# How to pick, from crystals that contain gallium, a crystal with a chosen band gap

We want to find, among 9 crystals that contain gallium, a crystal with a band gap of 1.558 eV, allowing 0.070 eV either way. The band gap is calculated for one candidate after another with PBE+D3(BJ) in GPAW. The geometry of each crystal comes from an earlier relaxation with PBEsol, a separate method.

Here is the mean atomic mass of each candidate, known before the search begins.

\begin{tabular}{lr}
\hline
candidate & mean atomic mass (u) \\
\hline
AlGa2In3Sb6 (C2) & 103.5 \\
Al3Ga2Sb5 (C2) & 82.9 \\
AlGa2InSb4 (Pm) & 96.0 \\
LiGa2CuS4 (I-4) & 42.3 \\
AlGaSbN (Pmm2) & 58.1 \\
Ga2O3 (R-3c) & 37.5 \\
MgAlGa3CdSe8 (R3m) & 71.8 \\
Al5Ga3In2Sb10 (Pm) & 89.6 \\
AlGa2InSe6 (R3) & 75.5 \\
\hline
\end{tabular}

When we look at earlier results for crystals that contain gallium, a higher mean atomic mass tends to go with a smaller band gap. That gives us a sensible way to choose.

First up is AlGaSbN, for which we obtain 0.000 eV.

To bring the value up toward the target, we try Ga2O3, with a lower mean atomic mass of 37.5 u. The result is 2.770 eV.

A linear estimate from the last two results suggests a mean atomic mass of about 46.5 u. Among the crystals still left, LiGa2CuS4 is nearest, at 42.3 u. Its result is 1.723 eV.

The search is now finished, and it has not found the crystal we were after. From the rule behind the search and the values computed so far, the mean atomic mass should fall between 42.3 u and 58.1 u. Checking the remaining candidates shows that none of them is in this range. The nearest result came from LiGa2CuS4, at 1.723 eV.